# Which of the crystals that contain scandium comes closest to a target maximum zone-centre phonon frequency without LO shift

The question is which of 9 crystals that contain scandium has a maximum zone-centre phonon frequency without LO shift of 616.4 cm⁻¹, within 6.0 cm⁻¹. The maximum zone-centre phonon frequency without LO shift is calculated with PET-OMat-S in UPET, one candidate at a time.

The table below lists the bulk modulus of each candidate, as known from earlier calculations.

```
candidate   structure  bulk modulus (GPa)
Sc3Al2GaN6       P3m1               153.6
Sc2AlN3          C2/c               208.8
Sc6Al2CN        Fm-3m               101.1
ScAlIn2N4          Cm               136.7
MgScBiSb       P4/nmm                49.5
Y2ScGaN4        P-42m               122.0
Sc5C3N         P6_3mc               117.6
Sc4AlIn2N7        R3m               188.6
Sc2InN3        I4/mmm               179.1
```

The choice is guided by a trend seen in earlier results for crystals that contain scandium: a higher bulk modulus mostly goes with a higher maximum zone-centre phonon frequency without LO shift.

Starting with Sc6Al2CN, the result is 528.0 cm⁻¹.

With the last result too low, ScAlIn2N4 follows (bulk modulus 136.7 GPa, which is higher), and it gives 622.4 cm⁻¹.

With that, the search is over, since this crystal meets the target within tolerance.